My question here is simple: what pressure brings the lattice parameter a of Al (fcc) to 3.86 Å, give or take 0.01 Å? To find out, I ran r2SCAN calculations in the unnamed code. Only the following settings could be computed: 0, 3, 6, 9 and 12 GPa.

At 0 GPa, the result is 4.00 Å.

So far the value was too high. It is well established that pressure usually shortens the lattice parameters, so the next setting to try was 3 GPa, and it gave 3.96 Å.

Still not there, although the trend is right. A step further, to 6 GPa, gives 3.92 Å.

I moved the right way but fell short, so next came 9 GPa, which gives 3.89 Å.

By a straight line through the last two points, the target should lie around 12.0 GPa. At 12 GPa, the nearest setting, the result is 3.86 Å.

That result lies within the tolerance, so five runs were all it took.